We look for the biaxial strain in the (001) plane at which Mg2GeO4 (I-42d) has a density of 3.562 g/cm³. A result within 0.009 g/cm³ of this counts as a match. All runs use r2SCAN in VASP. It helps to know from the start that runs are possible only at -3, -1.5, 0, +1.5 and +3 % and at no setting in between.

We begin at 0 %. This first run gives 3.639 g/cm³. At this point the result is too high. Here a basic fact helps us: stretching a crystal usually lowers its density. Following it, we choose +1.5 % for the next run and obtain 3.590 g/cm³. If we draw a straight line through the last two results, it meets the target at roughly +2.4 %. We take the closest available setting, +3 %, and get 3.543 g/cm³. The search ends without a matching setting. The target of 3.562 g/cm³ lies between the results for +1.5 % and +3 %, which are neighbouring settings, but neither result is within the tolerance. The closer of the two is +3 %, with 3.543 g/cm³. A straight line between the two results would reach the target at about +2.4 %.

The table below lists every run described above, in the order in which it was made.

| strain (%) | density (g/cm³) |
|---|---|
| 0 | 3.639 |
| 1.5 | 3.590 |
| 3 | 3.543 |